The density of ZrHf (WC type) should come to 9.926 g/cm³, within 0.030 g/cm³. Calculations in VASP 6.6.1 with PBE show at which pressure this happens. Runs are possible only at 0, 1.5, 3, 4.5 and 6 GPa.

We start at 6 GPa and get 10.315 g/cm³. With the value too high, the search turns to 3 GPa, because pressure raises the density. The run gives 10.050 g/cm³. A linear estimate places the target at about 1.6 GPa. Since 1.5 GPa is the nearest available setting, the next run uses it and gives 9.911 g/cm³. This meets the target of 9.926 g/cm³ within the tolerance, and the search stops.